How share of Nb replaced by W controls the lattice parameter c of NbSb2 (C2/m)

For NbSb2 (C2/m), the lattice parameter c depends on share of Nb replaced by W. Which value gives 8.349 Å, within 0.005 Å? PBE calculations in VASP decide. Each run must use one of the listed settings. These are 0, 8.33, 16.67 and 25 %.

The first run, at 16.67 %, gives 8.358 Å. Too high, then. With one run, the direction is not yet clear. We try 8.33 % next and get 8.380 Å. That step went the wrong way. So 25 %, on the other side, comes next. It gives 8.334 Å. No setting meets the tolerance. The target of 8.349 Å lies between the results for 16.67 % and 25 %, which are neighbours. Neither is close enough. The closest is 16.67 %, with 8.358 Å. A straight line between the two results reaches the target at about 19.8 %.